## Tuning the in-plane stress of AlGa2As2P (Imm2) by biaxial strain in the (001) plane

This entry tracks a search for the biaxial strain in the (001) plane that brings the in-plane stress of AlGa2As2P (Imm2) to -0.57 GPa, within 0.10 GPa, using PBE calculations in CP2K. Calculations are available only at the following settings: -1, -0.5, +0.5 and +1 %.

A first calculation at -1 % yields -1.20 GPa. The value so far is too low. Since more stretching needs more tensile stress, the next setting to try is -0.5 %, which gives -0.59 GPa. The search is finished: the result lies within the tolerance, reached in two runs.